Searching crystals that contain tellurium for a target band gap

Search over 9 crystals that contain tellurium for a band gap of 0.81 eV, within 0.01 eV. One r2SCANh calculation per candidate, run in VASP. The crystal structures had been relaxed with PBE+D3(BJ) before these calculations. Known mean atomic mass of each candidate:

| candidate | structure | mean atomic mass (u) |
|---|---|---|
| Al2TeSe | R3m | 65.1 |
| MoTeSe | P-6m2 | 100.8 |
| Mo4Te2Se3S3 | P3m1 | 81.0 |
| GaInTe2 | P-6m2 | 109.9 |
| Hf2SiGeTe8 | Cm | 123.2 |
| HfGeTe4 | Cmc2_1 | 126.9 |
| MoTeSe | P3m1 | 100.8 |
| In2TeSe | R3m | 109.1 |
| HfSiTe4 | Cmc2_1 | 119.5 |

Earlier results for crystals that contain tellurium show that those with a higher mean atomic mass mostly have a smaller band gap. This guides the choice of the next candidate.

The first candidate is HfGeTe4. Its band gap comes out as 0.71 eV. Too low. HfSiTe4, whose mean atomic mass is 119.5 u, is lower in mean atomic mass and gives 0.81 eV. This crystal meets the target within the tolerance. The search stops here.